We have 12 crystals that contain niobium. We want one with a formation energy of −2.4005 eV/atom, give or take 0.1000 eV/atom. Each candidate is calculated separately with PBE in CP2K.

The mean atomic mass is available for all candidates. Here are the values:

```
candidate      structure  mean atomic mass (u)
NbCrO4            I4_1md                    35
Nb3C2N            P6_322                    53
NbAlMo2          Heusler                    78
Hf3Nb3SnSb            R3                   132
Cs3Ta2NbO9         P-3m1                    67
NbMo                R-3m                    94
Ti5Nb               Pmm2                    55
Ca2ScNbO6           I4/m                    31
NbSiSnC             Pmm2                    63
Nb4C4N                Cm                    48
HfNbGe2           P4/mmm                   104
Li2Ta3NbIn2N8       C222                    62
```

We can lean on earlier results for crystals that contain niobium. In those, the formation energy is mostly higher where the mean atomic mass is higher. So we pick candidates with that in mind.

We calculate NbMo first and get 0.2569 eV/atom.

Above target. We go to Ca2ScNbO6, with its lower mean atomic mass of 31 u, and get −3.0951 eV/atom.

Fit a line through the two latest results. It suggests a mean atomic mass of roughly 44 u. Among the rest, Nb4C4N is closest with 48 u. That gives −0.2758 eV/atom.

A linear estimate from the last two points says the mean atomic mass should be about 35 u. The closest remaining candidate is NbCrO4, with 35 u. Its result is −2.3892 eV/atom.

This is close enough to −2.4005 eV/atom. So this crystal is the one we wanted.